Screening crystals that contain sulfur for a required Young's modulus

The task is to find which of 12 crystals that contain sulfur has a Young's modulus of 40.0 GPa, within 3.0 GPa. The Young's modulus is computed with PET-OMAD-S+D3(BJ) in UPET, one candidate at a time. For each candidate we already have the volume per atom from previous calculations, as listed here:

| candidate | structure | volume per atom (Å³) |
|---|---|---|
| Mo4TeSe3S4 | P3m1 | 17.9 |
| Al3Se2S | Cm | 22.3 |
| ZrHfPb2S6 | Pmc2_1 | 21.4 |
| WMoTe2SeS | Pmn2_1 | 20.3 |
| W2Mo2Te5SeS2 | Pm | 20.9 |
| Al2Ga5InS8 | P3m1 | 20.8 |
| Be3CdSe3S | R3m | 18.2 |
| CaMgAlAgS4 | I-4 | 22.5 |
| WMoTeSe2S | Pm | 19.4 |
| ZnBeS2 | Pmc2_1 | 16.1 |
| ZnCd2S3 | Imm2 | 22.1 |
| InAs3Se3S3 | R3m | 20.5 |

For crystals that contain sulfur, previous results indicate that the Young's modulus mostly falls as the volume per atom rises: a larger volume per atom tends to mean a lower Young's modulus. The choice of candidate follows this trend.

The calculation for WMoTeSe2S, our first candidate, returns 109.8 GPa.

That is above the target, so the next candidate should have a larger volume per atom: CaMgAlAgS4, whose volume per atom is 22.5 Å³. It gives 28.3 GPa.

The last two results, joined by a straight line, indicate a volume per atom of about 22.1 Å³. The next candidate is therefore ZnCd2S3, whose volume per atom of 22.1 Å³ is closest, and the calculation gives 56.5 GPa.

To bring the value down toward the target, we try a larger volume per atom. Al3Se2S, at 22.3 Å³, gives 54.7 GPa.

The search ends without a result. Its guiding rule points to a volume per atom in the range 22.3 Å³ to 22.5 Å³, but the list of untried candidates contains nothing in that range. For reference, the closest value obtained was 28.3 GPa, for CaMgAlAgS4.